For Ba3MgNb2O9 (P-3m1) we ask which strain along [0001] under uniaxial stress gives a band gap of 3.212 eV within 0.008 eV. The answer comes from a series of r2SCAN+rVV10 calculations carried out in VASP 6.6.1. Before these calculations, the structures had been relaxed with r2SCAN, which is not the method used for the values here. Keep in mind that runs are possible only at -3.6, -2.4, -1.2 and 0 %.

The starting run at 0 % comes out at 3.253 eV. With the first run at one end of the range giving too high a value, the search can only continue toward the other end. The next step is -1.2 %, which yields 3.208 eV.

This matches the target of 3.212 eV within the tolerance, so the search stops after two runs. If we interpolate between the runs, the value of exactly 3.212 eV falls at about -1.09 %.